# Matching a chosen work function within films that contain sulfur

Aim: find among 13 films that contain sulfur one whose work function is 6.0 eV, within 0.1 eV. Candidates are run one by one with LDA in the unnamed plane-wave code.

From earlier work, the mean nearest-neighbour distance of each candidate is as follows.

\begin{tabular}{lrrr}
\hline
candidate & crystal structure & film & mean nearest-neighbour distance (Å) \\
\hline
Mn2SO3(100) & – & 9 Å, S at the surface & 1.8930 \\
ThS(110) & rock salt & 8.0 Å & 2.7710 \\
Cu2SnS3(010) & Cc & 5.6 Å & 2.2428 \\
PbS(110) & rock salt & 18.8 Å & 2.8190 \\
MnZnS2(110) & P4/mmm & 7.3 Å & 2.4175 \\
MnZn3Sn2S6(110) & – & 7 Å, Sn at the surface & 2.4711 \\
Y4Te4SeS(100) & Imm2 & 4.4 Å & 2.8181 \\
MnNiS2(10-10) & R-3m & 3.8 Å & 2.1083 \\
TaPbS2(11-20) & P6\_3/mmc & 6.6 Å & 2.4852 \\
Co3Pd2PtSO5(100) & – & 13 Å, S at the surface & 1.9033 \\
Hf2V2SO7(010) & – & 13 Å, S at the surface & 1.9709 \\
Ti3Nb3S2O10(010) & – & 10 Å, S at the surface & 1.9787 \\
Ti3Ir3S2O10(100) & – & 10 Å, S at the surface & 1.9833 \\
\hline
\end{tabular}

Earlier results for films that contain sulfur show that those with a larger mean nearest-neighbour distance mostly have a smaller work function, which guides the choice here.

1. The calculation for Co3Pd2PtSO5(100), the first candidate, gives 5.5 eV.
2. That is too low, so a crystal with a smaller mean nearest-neighbour distance is next: Mn2SO3(100), whose mean nearest-neighbour distance is 1.8930 Å. It gives 6.0 eV.

This crystal is the one sought, and the search ends.